The target is a Debye temperature of 498.36 K, within 10.00 K. The candidates are 12 crystals of space group P-3m1. One candidate at a time is calculated with PET-OMat-S in UPET 0.3.1. The table below lists one value per candidate. That value is the mean nearest-neighbour distance, taken from earlier calculations.

| candidate | mean nearest-neighbour distance (Å) |
|---|---|
| Zr2BC | 2.3924 |
| Hf4NbCrN6 | 2.2040 |
| MgCd2Se2S | 2.7688 |
| HfTaNbC3 | 2.2555 |
| HfCrN2 | 2.1743 |
| Co2PtSi6 | 2.3114 |
| Al6NiCu2 | 2.4579 |
| Zr8Al4CN3 | 2.4582 |
| NbMo2 | 2.7689 |
| GeSn2S3 | 2.8353 |
| NbCrRu4N6 | 2.0957 |
| Al6Ni2Ru | 2.4621 |

For crystals of space group P-3m1, the mean nearest-neighbour distance and the Debye temperature tend to move in opposite directions. A larger mean nearest-neighbour distance usually means a lower Debye temperature. The search uses this pattern.

The first candidate is Al6NiCu2. Its Debye temperature comes out as 414.72 K.

The value is too low. The search moves to a smaller mean nearest-neighbour distance. For Hf4NbCrN6, with 2.2040 Å, the result is 496.47 K.

This is the crystal sought. The search stops after two runs.